# Choosing among crystals of space group P-3m1 by Fermi velocity

In this exercise, the Fermi velocity of 8 crystals of space group P-3m1 is calculated one candidate at a time, using PBEsol in Elk, until one comes within 0.1 ×10⁵ m/s of 3.5 ×10⁵ m/s. Structural relaxation was done beforehand, with PBE. We already know the mean atomic mass of all the candidates. The values are listed below.

| candidate | mean atomic mass (u) |
|---|---|
| TaCrN2 | 65.2 |
| TaNbN2 | 75.5 |
| WMoN2 | 77.0 |
| TiTaN2 | 64.2 |
| ZrMoN2 | 53.8 |
| TaMoN2 | 76.2 |
| HfTaN2 | 96.9 |
| ZrTaN2 | 75.0 |

Among crystals of space group P-3m1, a higher mean atomic mass has mostly gone with a higher Fermi velocity in earlier results. This helps us decide which candidate to try.

The search begins with TaCrN2, for which the result is 3.7 ×10⁵ m/s.

To bring the value down, we pick a crystal with a lower mean atomic mass: TiTaN2, at 64.2 u. This gives 3.4 ×10⁵ m/s.

That is within the tolerance, so the search ends here after two runs.